Strain along [110] under uniaxial stress required for a given band gap of CaF2 (fluorite)

Target: a band gap of 10.637 eV for CaF2 (fluorite), within 0.006 eV. Variable: strain along [110] under uniaxial stress. Method: HISS in the unnamed plane-wave code. The crystal structures were relaxed beforehand with r2SCAN. Runs are possible only at the following settings: -2, -1, 0, +1 and +2 %.

The first run, at 0 %, gives 10.603 eV. The result falls short of the target, and one run gives no direction. The second run, at -2 %, yields 10.634 eV. That lies within the tolerance, so no further run is needed. Total: two runs.